We want to find, among 11 crystals of two elements, a crystal with an elastic constant C12 of 82.43 GPa, allowing 6.00 GPa either way. The elastic constant C12 is calculated one candidate after another with rVV10 in Quantum ESPRESSO 7.5. From earlier calculations we have the mean nearest-neighbour distance for each candidate. These values are shown below.

```
candidate    structure  mean nearest-neighbour distance (Å)
Li3Sb            Fm-3m                                2.847
ZrAs         rock salt                                2.758
BP            P6_3/mmc                                1.862
BN                 R3m                                1.456
AlN              P-6m2                                1.824
MgO          rock salt                                2.126
InN          rock salt                                2.374
LaMg         CsCl type                                3.429
CdS        zinc blende                                2.566
ScN          rock salt                                2.264
Li3Bi            Fm-3m                                2.919
```

Earlier results for crystals of two elements show that mean nearest-neighbour distance and elastic constant C12 mostly move in opposite directions, so that a larger mean nearest-neighbour distance tends to go with a smaller value of elastic constant C12. We use this to guide the choice among the candidates.

The search opens with ZrAs, whose elastic constant C12 is 32.93 GPa. That falls short, so we pick a candidate with a smaller mean nearest-neighbour distance, namely InN (2.374 Å), which yields 106.41 GPa. The straight line through the two latest results meets the target at a mean nearest-neighbour distance of about 2.499 Å. Among the remaining crystals CdS, with 2.566 Å, is closest, and its result is 50.73 GPa. We now check whether any candidate remains worth computing. The results collected so far, interpreted through the rule that guided the search, indicate that the wanted crystal has a mean nearest-neighbour distance between 2.374 Å and 2.566 Å. Among the untried candidates there is none with a mean nearest-neighbour distance in that range, so the search for 82.43 GPa ends here after three runs. The closest value we reached was 106.41 GPa, belonging to InN.